This search covers 10 crystals that contain cadmium. The goal is a band gap of 4.516 eV, within 0.080 eV. Each candidate is calculated in turn with GLLB-SC in GPAW 26.7.0. The crystal structures were relaxed with r2SCAN before these calculations. Each candidate has a known mean atomic mass. These values are listed here.

\begin{tabular}{lrr}
\hline
candidate & structure & mean atomic mass (u) \\
\hline
ZnCd5Te6 & P3m1 & 116 \\
BeCd2SeS2 & Imm2 & 63 \\
ZnCdHgTe3 & Cm & 127 \\
MgCdSe2 & P-6m2 & 74 \\
Zn2CdSeS2 & P3m1 & 64 \\
MgCd2Se2S & P2\_1 & 73 \\
Cd4Te3S & P-43m & 108 \\
MgCd5SeS5 & Cm & 69 \\
MgZnCd2Te4 & Pm & 103 \\
Cd2HgF6 & P-3m1 & 60 \\
\hline
\end{tabular}

The choice of candidate relies on earlier results for crystals that contain cadmium. In those results, the band gap is mostly smaller where the mean atomic mass is higher.

Candidate one is ZnCd5Te6. Its calculated band gap is 1.271 eV. This lies below the target. Next is Cd2HgF6, whose mean atomic mass is lower, at 60 u. Its result is 4.482 eV. This matches the target of 4.516 eV within the tolerance. The search ends with this crystal.